At which pressure does MnCo2 (CdI2 type) have a lattice parameter c of 5.8459 Å? A deviation of up to 0.0020 Å is accepted. The search uses LDA calculations run in GPAW. Calculations can be performed at 0, 2.5, 5 and 7.5 GPa and at no other setting.

The search starts at 5 GPa. The result is 5.8601 Å. The last result was too high. It follows from physics that pressure usually shortens the lattice parameters. The search accordingly proceeds to 7.5 GPa. The run gives 5.8461 Å. This lies within the tolerance. The search ends after two runs.